In this example we want to find the biaxial strain in the (111) plane at which the maximum zone-centre phonon frequency without LO shift of ZrN (rock salt) comes to 527.79 cm⁻¹, within 2.00 cm⁻¹. We answer this with calculations using HSE06 in the unnamed plane-wave code. Only -2.4, -1.6, -0.8 and 0 % are available as settings for the runs, and any answer must be chosen from among them.

We begin with a first run at 0 %, which gives 505.95 cm⁻¹.

Since the first run sat at the edge of the available settings and its value was too low, all remaining candidates lie on one side. Of these, -1.6 % comes next, and it gives 527.08 cm⁻¹. This is close enough to 527.79 cm⁻¹ to count as a match, so no further runs are needed. In total we made two runs.